**YZnIn (Imma) and strain along [010] under uniaxial stress: a step-by-step search for a wanted transverse strain**

This search asks which strain along [010] under uniaxial stress gives YZnIn (Imma) a transverse strain of −1.190 %, with a tolerance of 0.100 %. The answer comes from a series of calculations with CHGNet 0.3.0 in the chgnet package. Only -3, -1.5, +1.5 and +3 % are available as settings for the runs, and any answer must be chosen from among them.

At −3 %, the starting point of the search, the result is 1.173 %. Since the result so far is too high and since a crystal that is stretched in one direction usually shrinks across it, the sensible next step is −1.5 %. Running it gives 0.554 %.

From a linear estimate based on the latest two runs, the target should be reached at about +2.7 %. We choose +3 % as the nearest setting and obtain −1.157 %. That result is close enough to the target, −1.190 %, and the search ends after three runs.